Problem: find the share of Ge replaced by Si for which the calculated mean nearest-neighbour distance of GeP (single layer) lies within 0.01 Å of 2.35 Å. Method: PBE, in GPAW. Only the following settings are available for runs: 0, 16.7, 66.7, 83.3 and 100 %.

At 66.7 %, the starting point, the result is 2.30 Å. We are below the target and do not yet know in which direction the value rises, so a second run is made at 83.3 %. It yields 2.29 Å. Wrong direction. A run at 16.7 %, on the other side, yields 2.35 Å. That is within the tolerance, and the search is complete.

The following table gathers each run mentioned above, arranged in the order in which it was made.

```
share replaced (%),mean nearest-neighbour distance (Å)
66.7,2.30
83.3,2.29
16.7,2.35
```